The band gap of In2Se3 (P6_1) depends on the pressure. Runs with PBE in GPAW 26.7.0 are used to find where it comes to 1.077 eV, within 0.007 eV. The crystal structures had been relaxed with LDA before these calculations. Runs can only be done at 0, 0.5, 1, 1.5 and 2 GPa. Nothing in between is available.

The first run, at 2 GPa, gives 0.945 eV. Run 1 was at an end of the available range. The value was too low. The search continues on the one remaining side. Setting 1.5 GPa gives 0.983 eV. Right direction, but too short a step. The run at 1 GPa, further on, yields 1.013 eV. The linear estimate from the last two runs puts the target near -0.07 GPa. We run at 0 GPa, the closest setting, and obtain 1.079 eV. This meets the target: at 0 GPa, the value is 1.079 eV.